The aim is to find the strain along [110] under uniaxial stress at which the mean nearest-neighbour distance of BaBiBrO2 (I4mm) reaches 2.534 Å, to within 0.001 Å. Calculations with PBEsol in VASP are used for this. The available settings are limited to -2, -1, 0, +1 and +2 %.

Starting at 0 % gives 2.546 Å. Current value: too high. As stretching a crystal usually moves its atoms apart, the search turns to −2 %, which returns 2.534 Å. That is close enough to 2.534 Å, and the search finishes here.